## Selection of a crystal from crystals that contain aluminium by its minimum direct gap

Among 15 crystals that contain aluminium, a crystal with a minimum direct gap of 1.662 eV, within 0.100 eV, is sought. Calculations with r2SCAN in VASP are carried out for one candidate after another. For each candidate, the mean nearest-neighbour distance had already been calculated. These values are collected in the table below.

```
candidate,mean nearest-neighbour distance (Å)
AlIn6As6P (Cm),2.574
YAlO3 (Imma),1.956
AlGaInN3 (P2_1),1.943
ScAl5N6 (C2/m),2.001
YAl2InN4 (P2/m),2.142
AlGaIn3P5 (R3m),2.436
AlGa2In3N6 (Amm2),2.106
Al2InSbP2 (Cm),2.445
Al5Sb3As2 (R3m),2.547
Al7InN8 (P-3m1),2.030
BeAl2P2S (P-6m2),2.239
YSc2AlN4 (R-3m),2.230
Sc3Al2BN6 (P3m1),1.869
Al3Ga2In2As7 (I-4m2),2.487
Al4SbAs3 (Pmm2),2.487
```

For crystals that contain aluminium, earlier results indicate that the minimum direct gap mostly falls as the mean nearest-neighbour distance rises. Candidates were therefore chosen on this basis.

1. First, BeAl2P2S is calculated, giving a minimum direct gap of 1.353 eV.
2. A crystal with a smaller mean nearest-neighbour distance is required, as the last value is too low. YAl2InN4, whose mean nearest-neighbour distance is 2.142 Å, yields 2.018 eV.
3. A straight line through the last two results puts the target at a mean nearest-neighbour distance of about 2.194 Å. Of the remaining candidates, YSc2AlN4 comes closest with 2.230 Å, and it gives 1.694 eV.

The target of 1.662 eV is matched within the tolerance by this crystal, and the search was closed after three runs.